### Selecting from crystals that contain selenium by band gap

Sought here is a crystal among 12 crystals that contain selenium with a band gap of 3.37 eV, within 0.08 eV. Values come from B3LYP in VASP 6.6.1, one candidate at a time. All crystal structures had been relaxed with PBE before these calculations. The table below lists the mean atomic mass of each candidate, which is already known.

```
candidate,mean atomic mass (u)
CuBiSeO (P4/nmm),91.9
VCu3Se4 (P-43m),69.7
AlCuSiSe4 (I-4),62.1
Hg4SeS3 (P3m1),122.2
Mg4Te3Se (Cm),69.9
Na2Se (antifluorite),41.7
RbKSeBr6 (I-4m2),75.9
Ge4SeS7 (R3m),49.5
ZrTiSe4 (P2_1/m),75.8
La4Se3S2O2 (Amm2),80.8
Zn2TeSe (P3m1),84.3
KNa3Se2 (P-4m2),44.3
```

The choice is guided by earlier results for crystals that contain selenium: where the mean atomic mass is higher, the band gap is mostly smaller. First up: Hg4SeS3, with a band gap of 0.44 eV. Too low. Turning to a lower mean atomic mass, the next candidate is Ge4SeS7 (49.5 u), which gives 1.22 eV. Since the result falls short of the target, Na2Se follows, with a lower mean atomic mass of 41.7 u, and yields 3.38 eV. This is the crystal that was looked for. It meets 3.37 eV, and the search needed three runs.